The mean nearest-neighbour distance of Ti2Si3Ge (P2/c) was to be brought to 2.5387 Å, within 0.0006 Å, by choosing the biaxial strain in the (001) plane. Each run used PBEsol in VASP 6.6.1. Runs were possible only at -2, -1, 0, +1 and +2 %.

Run 1 was made at +2 % and gave 2.5503 Å. The value so far was too high. Since stretching a crystal usually moves its atoms apart, the next run used 0 %, which gave 2.5442 Å. A straight line through the two latest runs gave about -1.8 % for the target, so the next run was at -2 %, the closest available. It gave 2.5385 Å. This was close enough to 2.5387 Å to end the search. In total it took three runs.

All runs described above are listed below in the order in which they were made.

```
strain (%)  mean nearest-neighbour distance (Å)
2                                        2.5503
0                                        2.5442
-2                                       2.5385
```